Search over pressure for a target volume per atom in Al (fcc)

Calculations with PBE in Quantum ESPRESSO determine at which pressure the volume per atom of Al (fcc) comes to 16.11 Å³ within 0.05 Å³. The available settings are limited to 0, 1.5, 3, 4.5 and 6 GPa.

We start at 4.5 GPa and obtain 15.62 Å³. The current value is too low. Since pressure lowers the volume per atom, the next run uses 1.5 GPa and gives 16.14 Å³. This lies within the tolerance of the target, and the search ends here. Interpolation between the runs gives about 1.67 GPa as the setting for exactly 16.11 Å³.